### Screening crystals of three elements for a target density

Among 14 crystals of three elements, we look for a density of 2.786 g/cm³. Anything within 0.300 g/cm³ will do. The density comes from r2SCAN calculations in the unnamed plane-wave code, done for one candidate after another. The mean atomic mass needs no new calculation. Here are the known values for all candidates.

```json
[
  {"candidate": "CsMgBi", "structure": "P4/nmm", "mean atomic mass (u)": 122},
  {"candidate": "Pt2BC2", "structure": "I4/mmm", "mean atomic mass (u)": 85},
  {"candidate": "MgTiO3", "structure": "R-3", "mean atomic mass (u)": 24},
  {"candidate": "Ti3AlGe", "structure": "Pm-3m", "mean atomic mass (u)": 49},
  {"candidate": "TiTaN2", "structure": "P-6m2", "mean atomic mass (u)": 64},
  {"candidate": "InNiSn", "structure": "half-Heusler", "mean atomic mass (u)": 97},
  {"candidate": "Cu2GeSe3", "structure": "Cm", "mean atomic mass (u)": 73},
  {"candidate": "Ti4Mo3N7", "structure": "C2/m", "mean atomic mass (u)": 41},
  {"candidate": "YTaO4", "structure": "Cmc2_1", "mean atomic mass (u)": 56},
  {"candidate": "TiSO5", "structure": "Pnma", "mean atomic mass (u)": 23},
  {"candidate": "HfZnO3", "structure": "R-3", "mean atomic mass (u)": 58},
  {"candidate": "VWGe", "structure": "I4mm", "mean atomic mass (u)": 102},
  {"candidate": "Al4CuIr", "structure": "I422", "mean atomic mass (u)": 61},
  {"candidate": "TaNb3Cr8", "structure": "P3m1", "mean atomic mass (u)": 73}
]
```

In earlier results for crystals of three elements, mean atomic mass and density mostly rise together. So we pick candidates by their mean atomic mass. Candidate one is VWGe, with a result of 11.783 g/cm³. Above the target, so the next candidate should have a lower mean atomic mass. MgTiO3, at 24 u, gives 3.901 g/cm³. Too high, so the next pick has a lower mean atomic mass. That is TiSO5, at 23 u, and it comes out at 2.762 g/cm³. We have found the crystal we were looking for. The search is over.